## Screening crystals that contain bromine by minimum direct gap

We want a crystal with a minimum direct gap of 3.1 eV, within 0.1 eV, from a list of 10 crystals that contain bromine. Method: optB86b-vdW, program: VASP, one candidate per run. The crystal structures were relaxed beforehand with r2SCAN. For guidance, the mean atomic mass of each candidate, already known:

```
candidate                   mean atomic mass (u)
Na2ZnBr4 (Pnma)                             61.6
Al4Br7 (R-3m)                               60.7
Ga4Br7 (R-3m)                               76.2
K2AgSbBr6 (Fm-3m)                           78.7
CsSnBr3 (cubic perovskite)                  98.3
In4Br7 (R-3m)                               92.6
PbHBrO (Pnma)                               76.0
Ca2Br3Cl (Pm)                               59.2
RbK2BiBr6 (Fm-3m)                           85.2
CsPbBr3 (cubic perovskite)                 116.0
```

The choice is guided by earlier results for crystals that contain bromine, where a higher mean atomic mass mostly came with a smaller minimum direct gap.

We started with Na2ZnBr4. Its minimum direct gap comes out at 3.8 eV. Since the value exceeds the target, the next candidate is PbHBrO, whose mean atomic mass is higher at 76.0 u. Its result is 3.1 eV. That matches 3.1 eV within the tolerance, so this is our crystal.